Tuning the mean nearest-neighbour distance of SiC (zinc blende) by share of C replaced by Ge

This memo records a search for the share of C replaced by Ge at which SiC (zinc blende) reaches a mean nearest-neighbour distance of 2.09 Å, give or take 0.03 Å. All runs use PBE in GPAW. Runs are available only at 0, 25, 50, 75 and 100 %.

The first run, at 0 %, gives 1.90 Å. I began at one end of the available settings. The value was too low, so the only settings left to try were on one side, and I continued with 25 %. It gave 2.01 Å. From the last two runs, a linear estimate points to about 43 %, so I chose 50 % as the nearest available setting. It gives 2.09 Å. The result is within tolerance of the target, so no further runs are needed. Total: three runs.